Calculations with LDA in SIESTA 5.4.2 are used to locate the biaxial strain in the (001) plane at which the mean nearest-neighbour distance of Ti2WMoSi4 (Pm) equals 2.5345 Å to within 0.0020 Å. Runs are available only at 0, +1, +2 and +3 %.

A first calculation at 0 % yields 2.4904 Å. The result so far is too low. Since stretching a crystal usually moves its atoms apart, the next run uses +2 %, which gives 2.5215 Å.

The last two results, joined by a straight line, point to about +2.8 %. We run the nearest available setting, +3 %, and obtain 2.5349 Å. The search is complete after three runs, since this value is within the tolerance.